We want the pressure at which AlIr (CsCl type) has a mean nearest-neighbour distance of 2.572 Å. A deviation of up to 0.001 Å is acceptable. The calculations use r2SCAN in GPAW. Runs are available only at 0, 2.5, 5 and 7.5 GPa.

We begin at 2.5 GPa. The result is 2.588 Å. So far the value is too high. We know that pressure usually brings the atoms closer together. The search therefore moves to 5 GPa. The result is 2.580 Å. A straight line through the last two runs reaches the target at about 7.5 GPa. The nearest available setting is 7.5 GPa. It gives 2.572 Å. That result is close enough to the target of 2.572 Å. The search stops here.